**Finding the biaxial strain in the (11-20) plane that gives HgCdSe2 (P3m1) the desired mean nearest-neighbour distance**

The search described below seeks the biaxial strain in the (11-20) plane at which HgCdSe2 (P3m1) has a mean nearest-neighbour distance of 2.6337 Å, within 0.0020 Å, with every run done with PBEsol in VASP. Runs are available at -4.5, -3, -1.5 and 0 % and at no other settings, which means the setting in question can only be one of these.

Starting at 0 %, the calculation gives 2.6469 Å. It is known that stretching a crystal usually moves its atoms apart. With the current value too high, this pointed the search toward −1.5 %, and the run there gave 2.6327 Å. The result is within the tolerance of the target, which concludes the search. By interpolation between the runs, exactly 2.6337 Å would fall at about −1.39 %.